This section determines the biaxial strain in the (010) plane for which Ni3Au (Imm2) attains a Fermi velocity of 1.69 ×10⁵ m/s, to within 0.01 ×10⁵ m/s, using LDA calculations in SIESTA. Before these calculations, the structures were relaxed with a different method, PBEsol. Only the settings 0, +0.5, +1 and +1.5 % are available for the runs.

As a starting point, a run at +1 % yields 1.66 ×10⁵ m/s. With the value below the target and only one run available, it is not clear in which direction to proceed, so the setting is tried at +0.5 % as well. This gives 1.69 ×10⁵ m/s. This result lies close enough to the target, so no further runs are needed.